Picking one of the crystals of space group Pm by its shear modulus

We have 10 crystals of space group Pm. We want one with a shear modulus of 108.7 GPa, give or take 2.0 GPa. Each candidate is calculated in turn, using PBEsol in the unnamed plane-wave code.

Each candidate's volume per atom is known from earlier calculations. The table lists them.

```
candidate     volume per atom (Å³)
Zn2CdHgS4                    21.98
Ga3AlN4                      11.15
Al7GaP8                      20.42
Al4Ga2Sb3As3                 25.79
InCuSeS                      22.35
AlGa3SbAs2P                  23.39
Sc3AlN4                      12.38
Al2Cu2S3O                    14.91
HfSi4GeN8                    11.70
YMgGaSnN4                    14.16
```

Here a rule from crystals of space group Pm helps. As the volume per atom goes up, the shear modulus mostly goes down in these crystals. We choose accordingly.

1. We start with InCuSeS. The result is 24.3 GPa.
2. Since the value is too low, a crystal with a smaller volume per atom is chosen next. This is Ga3AlN4, with 11.15 Å³, and it gives 109.5 GPa.

This crystal is the one we were looking for.